### Which share of Te replaced by Se gives GeTe (single layer) the mean nearest-neighbour distance we want

For GeTe (single layer), I searched for the share of Te replaced by Se that gives a mean nearest-neighbour distance of 2.683 Å, within 0.020 Å. The runs used PBE in GPAW. I can only run it at 0, 37.5, 50, 75 and 100 %.

At 50 %, the first result is 2.621 Å. That lies below the target. A second run at 75 % was needed to find the direction. It gives 2.576 Å. A linear estimate through the last two runs points to about 16 %. 0 % is the nearest setting available, and it gives 2.741 Å. From the last two runs, a linear estimate gives about 26 %. The closest available choice is 37.5 %. The result there is 2.640 Å. Between the neighbouring settings 0 % and 37.5 %, the result passes through 2.683 Å. Neither of them lands within the tolerance, though. 37.5 % comes closest, with 2.640 Å. If the result changed linearly between them, the target would sit at roughly 22 %.